# Band gap of Zn2SeS (P-4m2) as a function of biaxial strain in the (001) plane

For Zn2SeS (P-4m2), the biaxial strain in the (001) plane is sought that gives a band gap of 3.23 eV, with a tolerance of 0.02 eV. All runs use PBE0@PBE in GPAW 26.7.0. Structural relaxation preceded these calculations and was done with PBEsol. Only the settings 0, +1.5, +3 and +4.5 % are available for the calculations.

Starting at 0 %, the calculation yields 3.51 eV. The first run used an end setting of the range and its result was too high, so only settings on one side remain. The next is +1.5 %, which gives 3.43 eV. Drawing a straight line through the two latest results puts the target near +5.3 %, so the next run is at +4.5 %. It gives 3.18 eV. With the target lying between the results at +1.5 % and +4.5 %, a run at +3 % follows, returning 3.30 eV. No setting meets the tolerance. The target of 3.23 eV lies between the results for the neighbouring settings +3 % and +4.5 %, but neither result is close enough. The nearer is +4.5 %, with 3.18 eV. A straight line between the two results reaches the target at about +3.9 %.